Using VASP 6.6.1 with PBEsol, I went through 11 crystals that contain caesium one at a time to find one with a bulk modulus of 18.0 GPa, within 1.0 GPa. From earlier calculations, the mean nearest-neighbour distance of each candidate is already known:

| candidate | mean nearest-neighbour distance (Å) |
|---|---|
| Cs2BrClO6 (Cm) | 1.91 |
| CsRbNaScF6 (F-43m) | 2.26 |
| CsLiTa2O6 (Fm-3m) | 2.18 |
| CsF (CsCl type) | 3.11 |
| Cs3NaF4 (Pm-3m) | 2.90 |
| CsNa2 (P6_3/mmc) | 4.05 |
| CsNaI2 (P4/mmm) | 3.61 |
| Cs2NaYBr6 (Fm-3m) | 3.01 |
| CsAuI3 (I4/mmm) | 2.94 |
| Cs2NaI3 (P-3m1) | 3.55 |
| CsRbMgSe2 (P-4m2) | 3.01 |

The choice leans on earlier results for crystals that contain caesium, where a larger mean nearest-neighbour distance has mostly meant a lower bulk modulus. Candidate 1 is Cs3NaF4, with a bulk modulus of 27.6 GPa. That's too high, so next is a crystal with a larger mean nearest-neighbour distance: Cs2NaYBr6, at 3.01 Å. It gives 17.6 GPa. That matches the target of 18.0 GPa, and the search is done after two runs.